**Finding the biaxial strain in the (001) plane that gives SiO2 (rutile) a chosen minimum direct gap**

For SiO2 (rutile), the minimum direct gap should reach 5.375 eV, within 0.040 eV. The task is to find the biaxial strain in the (001) plane at which this happens. Each run is a PW91 calculation in SIESTA 5.4.2. A relaxation with PBEsol was done first. The calculations here use the resulting structures. Runs are possible only at the following settings: -2, -1, 0, +1 and +2 %.

At 0 %, the first run gives 5.306 eV. The first result is too low. It is not yet clear which way to go. To find out, a run at +1 % follows. It gives 5.135 eV.

The last step was in the wrong direction. The search turns around. The run at -1 % gives 5.488 eV. No setting meets the target of 5.375 eV. It falls between the results for -1 % and 0 %, which are neighbours. Both results miss the tolerance. The best choice is 0 %, which gives 5.306 eV. Linear interpolation puts the target at about -0.4 %.

Here are all the runs in the order they were carried out.

```json
[
  {"strain (%)": 0, "minimum direct gap (eV)": 5.306},
  {"strain (%)": 1, "minimum direct gap (eV)": 5.135},
  {"strain (%)": -1, "minimum direct gap (eV)": 5.488}
]
```